### Finding the thickness of a film with (0001) faces at which Ga2O3 (R-3c) reaches a target minimum direct gap

For Ga2O3 (R-3c), the thickness of a film with (0001) faces is sought at which the minimum direct gap equals 3.210 eV to within 0.020 eV. The runs use PBE in GPAW 26.7.0. The geometries come from an earlier relaxation with PBEsol. Calculations can be done at 6.7, 9, 11.2 and 13.4 Å and at no other setting.

A first calculation at 13.4 Å yields 2.806 eV. A value that is too low at the outermost setting leaves a single direction open. The search therefore continues with 9 Å and obtains 2.932 eV. The last change went the right way without reaching the target. Continuing to 6.7 Å gives 3.212 eV. This agrees with 3.210 eV to within the tolerance, and the search is complete.